Tuning the mean nearest-neighbour distance of CdSe (wurtzite) by share of Se replaced by S

Goal: find the share of Se replaced by S that brings the mean nearest-neighbour distance of CdSe (wurtzite) to 2.63 Å, give or take 0.01 Å. Method: PET-OMAD-S, code: UPET. Only 0, 16.7, 50, 83.3 and 100 % are available as settings for a run.

A first calculation at 16.7 % yields 2.59 Å.

That is too low, and a single run does not tell us which way to go, so we make a second run at 0 %. It gives 2.63 Å.

That meets the target of 2.63 Å within the tolerance, so no further runs are needed.